This page records a search for the pressure that brings the volume per atom of TiC (rock salt) to 9.716 Å³ (tolerance 0.010 Å³), using GFN1-xTB in tblite. I have 0, 2.5, 5 and 7.5 GPa to choose from when setting up runs, and nothing in between.

First run: 0 GPa, result 9.798 Å³. The result so far is too high. Since pressure lowers the volume per atom, I moved to 2.5 GPa, which gives 9.710 Å³. This meets the target of 9.716 Å³ within the tolerance, and I stopped after two runs.